Runs with PBEsol in VASP 6.6.1 are used to determine the biaxial strain in the (010) plane at which Fe2Co (Fmmm) has a volume per atom of 10.74 Å³, within 0.02 Å³. The settings open to calculation are limited to -1.5, -0.75, 0, +0.75 and +1.5 %.

The first run, at 0 %, gives 10.95 Å³. At this stage the result is too high. It is known that stretching a crystal usually gives it more volume, so the search moved to -1.5 %, which gave 10.74 Å³. This lies within the tolerance, so the search ends here.